Which of 11 films that contain copper has a band gap of 1.09 eV, within 0.09 eV, is determined by calculating the band gap for one candidate at a time with r2SCAN in VASP.

The mean nearest-neighbour distance of each candidate is known from earlier calculations and is listed below.

| candidate | crystal structure | film | mean nearest-neighbour distance (Å) |
|---|---|---|---|
| ZnCuTe2(11-20) | P3m1 | 8.3 Å | 2.53 |
| Rb2CuBr2Cl2(001) | Cmce | 7.1 Å | 2.61 |
| Al6CuRu2(100) | C2/m | 16.7 Å | 2.57 |
| AlCuRu(110) | half-Heusler | 7.9 Å | 2.43 |
| LaCuSeO(100) | P4/nmm | 6.0 Å | 2.33 |
| LaCuO2(11-20) | R-3m | 3.8 Å | 1.90 |
| NiCu5(100) | C2/m | 3.8 Å | 2.43 |
| GaCuSe2(110) | I-42d | 3.9 Å | 2.34 |
| CuAsS(010) | Pnma | 5.6 Å | 2.19 |
| Cu2S(001) | P4_32_12 | 5.2 Å | 2.17 |
| Al5Cu4Au(010) | Cm | 6.2 Å | 2.49 |

The choice is guided by earlier results for films that contain copper, in which a larger mean nearest-neighbour distance mostly came with a smaller band gap. A value of 2.68 eV is calculated for the first candidate, LaCuO2(11-20). A larger mean nearest-neighbour distance is sought because the last value is too high. The candidate CuAsS(010) (2.19 Å) is taken and gives 1.12 eV. This crystal is therefore the one sought, and the search ends after two runs.